We want to find, among 10 crystals of space group R32, one whose minimum direct gap is 6.1 eV to within 0.1 eV. Each candidate is calculated in turn with HSE06@PBE in GPAW 26.7.0. These calculations start from structures that had already been relaxed with r2SCAN. The mean atomic mass is already known for every candidate and is listed below.

```
candidate,mean atomic mass (u)
HfAl2PbO6,53.56
CaZrAl2O6,28.13
BaZrAl2O6,37.85
KBe2BCl2O3,20.76
GaInO3,46.51
SrAl2SnO6,35.63
LaAl2BiO6,49.78
LaLuAl2O6,46.38
LaYAl2O6,37.78
SrZrAl2O6,32.88
```

For crystals of space group R32, earlier results suggest that the mean atomic mass and the minimum direct gap mostly move in opposite directions, so those with a higher mean atomic mass tend to have a smaller minimum direct gap. This guides the choice. The search begins with BaZrAl2O6, at 5.0 eV. Below target. A candidate with a lower mean atomic mass is taken: SrZrAl2O6, mean atomic mass = 32.88 u, giving 5.5 eV. From a straight line through the previous two points, the target should correspond to a mean atomic mass near 26.92 u. CaZrAl2O6, with 28.13 u, is the closest candidate left and comes out at 5.7 eV. Because the result is too low, we choose KBe2BCl2O3 next, whose mean atomic mass of 20.76 u is lower. Its value is 7.2 eV. The search ends here without a match. Going by the results so far and the rule that guided the search, the crystal we are after should have a mean atomic mass between 20.76 u and 28.13 u, but none of the candidates we have not yet tried falls in that range. The closest result came from CaZrAl2O6, at 5.7 eV.